**Matching a wanted elastic constant C11 across crystals that contain tellurium**

Using GPAW 26.7.0 with PBE+D3(BJ), the workflow calculates the elastic constant C11 of 14 crystals that contain tellurium one by one until it finds a value of 73.0 GPa, within 2.0 GPa. The following table gives the mean nearest-neighbour distance of the candidates, taken from calculations made earlier.

```
candidate      structure  mean nearest-neighbour distance (Å)
Sb2TeSeS             R3m                                 2.85
Ge2P2Te            P-3m1                                 2.44
Ga3InTe4            P3m1                                 2.63
Ga3InTeSe3          P3m1                                 2.54
GaInTeSe            P3m1                                 2.64
Al2TeSe            P-6m2                                 2.55
InTe                 R3m                                 2.81
MgTe         zinc blende                                 2.77
GaInTeSe           P-3m1                                 2.63
ZrSnTe4            P-3m1                                 2.92
GaTe            P6_3/mmc                                 2.56
Ga4TeSeS2           P3m1                                 2.45
GaIn3Te2Se2         P3m1                                 2.69
Ga2TeSe            P-6m2                                 2.52
```

For crystals that contain tellurium, a larger mean nearest-neighbour distance has mostly been found together with a lower elastic constant C11 in earlier results. The search uses this to decide which candidate to calculate next. The first calculation, for Ga4TeSeS2, yields 93.5 GPa. Since the result lies above the target, a crystal with a larger mean nearest-neighbour distance is taken next: GaInTeSe (P3m1), at 2.64 Å, which gives 64.8 GPa. From the last two points, a linear estimate suggests a mean nearest-neighbour distance of roughly 2.59 Å. The candidate nearest to this is GaTe, with 2.56 Å, and its result is 73.0 GPa. With this value the crystal meets the requirement, and no further candidates need to be calculated.